Matching a wanted transverse speed of sound among crystals that contain ruthenium

My aim was a crystal with a transverse speed of sound of 3.66 km/s, within 0.04 km/s, chosen from 8 crystals that contain ruthenium. I calculated each candidate's transverse speed of sound in turn with PET-OMAD-S in UPET. The mean atomic mass is already known for all candidates, as listed here:

| candidate | structure | mean atomic mass (u) |
|---|---|---|
| Al2CoRu | P4/mmm | 53.5 |
| GaAgPtRu | F-43m | 118.4 |
| TaRu3 | Cu3Au type | 121.0 |
| LaYRu4Si4 | Cmmm | 74.4 |
| YRu2Ge2 | I4/mmm | 87.3 |
| V2RuW | Heusler | 96.7 |
| Al2RhRu | P4/mmm | 64.5 |
| AlRu4Si3 | Im-3m | 64.4 |

Earlier results offer a useful hint for crystals that contain ruthenium. Those with a higher mean atomic mass mostly have a lower transverse speed of sound, so I chose with that in mind.

The search opens with YRu2Ge2, whose transverse speed of sound turns out to be 2.59 km/s.

The value is too low, so the next candidate has a lower mean atomic mass: Al2CoRu, at 53.5 u, giving 3.98 km/s.

The linear estimate from the last two results is a mean atomic mass of about 61.3 u. AlRu4Si3, with 64.4 u, is nearest among those left and gives 3.63 km/s.

This is the crystal I was looking for, and the search ends after three runs.